Picking one of the crystals of space group P4/mmm by its effective electron mass

We search 12 crystals of space group P4/mmm for an effective electron mass of 0.09 mₑ, allowing 0.02 mₑ either way. One candidate at a time, the effective electron mass is calculated with revTPSS in VASP. All calculations start from crystal structures relaxed with r2SCAN. Here are the values of band gap for the candidates, known from earlier calculations.

| candidate | band gap (eV) |
|---|---|
| KLaSn2O6 | 1.724 |
| NaLaSi2O6 | 3.386 |
| Ba2TiPbO6 | 0.917 |
| Ba4ZrHf2TiO12 | 2.484 |
| NaLaZr2O6 | 3.262 |
| SrMgSe2 | 1.167 |
| BaSn2PbO6 | 1.402 |
| BaCaSn2O6 | 1.498 |
| SrCaZr2O6 | 3.437 |
| SrCaHf2O6 | 3.818 |
| CsSnICl2 | 0.479 |
| CsSnI2Cl | 0.444 |

When choosing among crystals of space group P4/mmm, it helps that a larger band gap has mostly gone with a larger effective electron mass in earlier results for such crystals. We let this guide the search.

Our first calculation is for SrCaZr2O6, with a result of 0.50 mₑ.

Too high. The next candidate should have a smaller band gap, so we pick Ba2TiPbO6, with 0.917 eV, and get 0.29 mₑ.

We are too high, which points to a crystal with a smaller band gap. With 0.444 eV, CsSnI2Cl fits, and it gives 0.09 mₑ.

So this crystal is the one we were searching for, and we can stop here.